The aim is to find the pressure that brings the band gap of Sr2ZnWO6 (Fm-3m) to 2.87 eV within 0.01 eV, using PBE calculations performed in Quantum ESPRESSO 7.5. The available runs are restricted to the settings 0, 2, 4 and 8 GPa.

At 0 GPa, the first run yields 2.96 eV. Because the initial run was made at the extreme setting and its value was too high, the search could continue in one direction only. At 2 GPa the value is 2.93 eV. The direction of the last step was correct, but the target was not reached. Continuing to 4 GPa gives 2.89 eV. Moving further in the same direction, to 8 GPa, gives 2.83 eV, since the previous step was insufficient. No available setting reproduces the target of 2.87 eV within the tolerance. It lies between the results for the neighbouring settings 4 GPa and 8 GPa, of which 4 GPa is closer, with 2.89 eV. Linear interpolation between the two gives about 5.3 GPa.